## Searching crystals of space group I-4m2 that contain nitrogen for a wanted maximum zone-centre phonon frequency without LO shift

This entry follows a search through 11 crystals of space group I-4m2 that contain nitrogen for a maximum zone-centre phonon frequency without LO shift of 566.5 cm⁻¹, within 6.0 cm⁻¹. Each candidate is calculated in turn with PET-MAD-S 1.6, using UPET 0.3.1. The candidates and their known values of mean atomic mass are listed below.

```json
[
  {"candidate": "ZrHfW2N4", "mean atomic mass (u)": 86.68},
  {"candidate": "W4SN", "mean atomic mass (u)": 130.24},
  {"candidate": "YAlIn2N4", "mean atomic mass (u)": 50.19},
  {"candidate": "HfTi2MoN4", "mean atomic mass (u)": 53.28},
  {"candidate": "CaMgNCl", "mean atomic mass (u)": 28.46},
  {"candidate": "ZrTiW2N4", "mean atomic mass (u)": 70.35},
  {"candidate": "HfTi2TaN4", "mean atomic mass (u)": 63.90},
  {"candidate": "Nb4CN2", "mean atomic mass (u)": 58.81},
  {"candidate": "Au4BrN", "mean atomic mass (u)": 146.97},
  {"candidate": "TiSiN", "mean atomic mass (u)": 29.99},
  {"candidate": "MgCuNCl", "mean atomic mass (u)": 34.33}
]
```

For crystals of space group I-4m2 that contain nitrogen, earlier results point to a rule: a higher mean atomic mass usually means a lower maximum zone-centre phonon frequency without LO shift. That guides the choice of candidates.

A first calculation for Au4BrN gives a maximum zone-centre phonon frequency without LO shift of 491.5 cm⁻¹. That is too low, so next comes a crystal with a lower mean atomic mass: ZrHfW2N4, at 86.68 u. It gives 490.0 cm⁻¹. Against the rule of thumb, ZrHfW2N4 moved the result away from the target. The mean atomic mass clearly isn't the whole story, so the search goes on. Since that is too low, we pick YAlIn2N4, whose mean atomic mass is lower at 50.19 u. Its result is 579.2 cm⁻¹. From the last two results, a straight line suggests a mean atomic mass of roughly 55.39 u. We try HfTi2MoN4 (53.28 u), the nearest remaining, and get 567.9 cm⁻¹. This crystal is the one we were after, and the search ends.